At which pressure does the band gap of AlBN2 (Amm2) reach 2.500 eV, within 0.020 eV? We answer this with rev-vdW-DF2 calculations in VASP. Only the settings 0, 1, 2 and 4 GPa are available for runs.

The search begins at 2 GPa, with a result of 2.289 eV. That is too low, and one run does not show which way to go, so a second run is made at 0 GPa. It gives 2.509 eV. This meets the target of 2.500 eV within tolerance, and the search ends after two runs in total.